Which of 13 crystals of three elements has a minimum direct gap of 3.24 eV, within 0.10 eV? To find out, we calculate the minimum direct gap of one candidate after another with AM05 in SIESTA. For each candidate, the formation energy is already known from previous calculations. The values are:

| candidate | formation energy (eV/atom) |
|---|---|
| PbTiO3 (cubic perovskite) | −2.37 |
| Mg2ZnS3 (P-3m1) | −1.20 |
| In4AsP3 (Amm2) | −0.22 |
| La5ScO9 (P3m1) | −3.43 |
| La5YO9 (P3m1) | −3.49 |
| Li2CN2 (I4/mmm) | −0.67 |
| Zn4CdO5 (I-4m2) | −1.36 |
| MgZnTe2 (R3m) | −0.52 |
| TlCu2Br3 (Cmcm) | −0.46 |
| Mg3AsP (Cmme) | −0.38 |
| Si14GeSn (P-42m) | 0.04 |
| Ca3MgF8 (Cmmm) | −3.88 |
| PbZrO3 (cubic perovskite) | −2.48 |

In earlier results for crystals of three elements, crystals with a higher formation energy were mostly found to have a smaller minimum direct gap. This is taken into account when selecting the next candidate.

The search begins with La5YO9. Its calculated minimum direct gap is 3.84 eV.

The result lies above the target. We therefore move to a higher formation energy and calculate La5ScO9 (−3.43 eV/atom), which yields 3.31 eV.

The search is complete after two runs, with this crystal as the result.